Take MnNi (CsCl type). We change its pressure until the lattice parameter a is 2.8217 Å, within 0.0060 Å. The calculations are PBEsol, done in GPAW. Nothing between the listed points is computed. The available settings are 0, 4, 8 and 16 GPa.

At 8 GPa, the first run gives 2.8362 Å. Right now we are too high. From physics, pressure usually shortens the lattice parameters. So the next run should use 16 GPa. That run gives 2.8041 Å. Look at 8 GPa and 16 GPa, which sit next to each other. The target 2.8217 Å falls between their results. But neither one is close enough. Of the two, 8 GPa comes closest, at 2.8362 Å. Drawing a line between them, we would hit the target near 11.6 GPa.